The task is to find a band gap of 1.4 eV, within 0.2 eV, among 13 crystals that contain oxygen. Candidates are calculated one at a time using SCAN in GPAW 26.7.0. For each candidate, the mean nearest-neighbour distance is known from earlier calculations and is shown below.

| candidate | mean nearest-neighbour distance (Å) |
|---|---|
| KNbO3 (R3m) | 2.0453 |
| LiAlO2 (P3m1) | 1.7712 |
| NaAlO2 (P6_3/mmc) | 1.9720 |
| TiO2 (fluorite) | 2.0765 |
| CsNbO3 (P4mm) | 2.1010 |
| TaPbNO2 (P4/mmm) | 2.1805 |
| LiNiO2 (R-3m) | 1.9950 |
| ZnO (rock salt) | 2.1302 |
| Li2O (antifluorite) | 1.9960 |
| MgZnO2 (P4/mmm) | 2.1151 |
| Hf2Si2SO7 (Cm) | 1.7458 |
| CO2 (P4_12_12) | 1.3663 |
| CsKGeH6O6 (R3) | 1.2738 |

Among crystals that contain oxygen, a larger mean nearest-neighbour distance has mostly gone with a smaller band gap in earlier results, and the search uses this as a guide.

First, MgZnO2: the result is 2.3 eV.

The result exceeds the target. We move to a larger mean nearest-neighbour distance and take TaPbNO2 (2.1805 Å), which yields 0.7 eV.

The straight line through the last two results reaches the target at a mean nearest-neighbour distance of about 2.1519 Å. Next is ZnO, whose mean nearest-neighbour distance of 2.1302 Å is nearest, and the result is 1.5 eV.

This is within the tolerance, so this crystal is the one sought.